## Finding the biaxial strain in the (0001) plane at which Al2O3 (R-3c) reaches a target density

Here the task is to tune the biaxial strain in the (0001) plane until the density of Al2O3 (R-3c) is 3.83 g/cm³, within 0.01 g/cm³. The runs are done with PET-OMat-S+D3(BJ) in UPET. In this exercise, calculations are limited to -2, -1, 0, +1 and +2 %.

Our first run is at 0 %. The result is 3.94 g/cm³.

At this point the result is too high, and stretching a crystal usually lowers its density. The search therefore continues with +2 %, which yields 3.83 g/cm³. That is close enough to the target of 3.83 g/cm³, and we stop after two runs.